I searched 11 crystals that contain dysprosium for a net spin moment per atom outside the frozen 4f shells of 0.52 μB, with a tolerance of 0.07 μB, calculating one candidate at a time with PBE+U in VASP 6.6.1.

Earlier calculations give the volume per atom of each candidate, listed in the table below.

| candidate | structure | volume per atom (Å³) |
|---|---|---|
| GdDyNi2 | Pm | 20.2 |
| Dy2CoPtO6 | P2_1/c | 11.8 |
| Eu4DyInTl2 | I4/mcm | 34.7 |
| Sr3DyMn2O8 | Amm2 | 13.3 |
| BaDyMn2O6 | Cmmm | 12.0 |
| DyCo3Ni4O12 | Im-3 | 9.7 |
| Gd2DyNi7C2 | P6_3/mmc | 13.3 |
| Dy2Mn3Sb3O14 | C2/m | 12.5 |
| GdDy2NbO7 | Cmcm | 13.7 |
| DyCrTeO6 | P-31c | 12.7 |
| DyVTlO4 | P4/nmm | 15.0 |

Earlier results for crystals that contain dysprosium suggest that the net spin moment per atom outside the frozen 4f shells is mostly larger when the volume per atom is larger. That guided my choice.

I began with GdDyNi2. Its net spin moment per atom outside the frozen 4f shells comes out at 1.82 μB. This is too high, so a crystal with a smaller volume per atom is next: Dy2CoPtO6, with 11.8 Å³. It gives 0.30 μB. To bring the value up, Sr3DyMn2O8 is chosen for its larger volume per atom (13.3 Å³). Result: 0.50 μB. That matches 0.52 μB, so this is the crystal I was after, found in three runs.